Searching films that contain boron for a target minimum direct gap

The task is to find, among 12 films that contain boron, one with a minimum direct gap of 2.546 eV (within 0.080 eV). Candidates are calculated one by one using PBEsol in GPAW 26.7.0.

For reference, the table below gives the mean nearest-neighbour distance of the candidates, taken from earlier calculations.

```
candidate         crystal structure    film  mean nearest-neighbour distance (Å)
LiBC(11-20)                P6_3/mmc   4.1 Å                                 1.70
AlB2N3(010)                      Cc   4.0 Å                                 1.48
B3AsP2(11-20)                  P3m1   6.5 Å                                 1.93
AlBSbAs(11-20)                  R3m   7.7 Å                                 2.19
AlB2Sb2As(11-20)               P3m1   7.6 Å                                 2.20
InBAsP(11-20)                  P3m1   7.4 Å                                 2.11
Al2BP3(100)                   I-4m2   7.2 Å                                 2.16
BN(10-10)                  wurtzite   8.8 Å                                 1.50
AlBSbN(11-20)                  P3m1   3.4 Å                                 1.72
AlBN2(11-20)                    R3m   8.5 Å                                 1.60
NaBS2(010)                   P2_1/c   8.2 Å                                 1.99
AlBP2(11-20)                   P3m1  10.5 Å                                 2.05
```

We can use a trend seen before in films that contain boron: a larger mean nearest-neighbour distance mostly comes with a smaller minimum direct gap. It points to the next candidate.

Candidate one is AlBP2(11-20), which gives 0.923 eV. The result is too low. We move to LiBC(11-20), whose mean nearest-neighbour distance is smaller at 1.70 Å, and get 0.779 eV. This time the mean nearest-neighbour distance misled, and the result for LiBC(11-20) moved away from the target. The search goes on. Since the result is too low, we turn to AlB2N3(010), which has a smaller mean nearest-neighbour distance (1.48 Å). It gives 2.501 eV. Found it after three runs. The search ends.